The density of Ti3MoSi3Ge (Pmm2) should come to 5.736 g/cm³, within 0.010 g/cm³. The question is which biaxial strain in the (001) plane achieves this, and PBEsol calculations in VASP 6.6.1 settle it. The calculations could be run only at -2.4, -1.2, 0, +1.2 and +2.4 %.

The first run, at -2.4 %, gives 5.793 g/cm³. So far the value is too high. Physics tells us that stretching a crystal usually lowers its density. That points the search toward 0 %. The run there gives 5.675 g/cm³. The last two runs define a straight line. It hits the target at roughly -1.2 %. At -1.2 %, the nearest setting, the value is 5.738 g/cm³. That is within the tolerance, so the search ends here.